At which strain along [0001] under uniaxial stress does the volume per atom of YScInN3 (P3m1) reach 12.56 Å³, within 0.01 Å³? Calculations with PBEsol in Quantum ESPRESSO answer this. Calculations are available only at -3, -2, -1 and 0 %.

Starting at -3 %, the value is 12.42 Å³.

-2 % comes next and gives 12.48 Å³. It was chosen because the value so far is too low and stretching a crystal usually gives it more volume.

By a straight line through the last two points the target lies at about -0.7 %. The run at -1 %, nearest to it, gives 12.56 Å³.

That lies close enough to the target of 12.56 Å³, and the search stops here.

The following table gives every run in the sequence in which it was carried out.

| strain (%) | volume per atom (Å³) |
|---|---|
| -3 | 12.42 |
| -2 | 12.48 |
| -1 | 12.56 |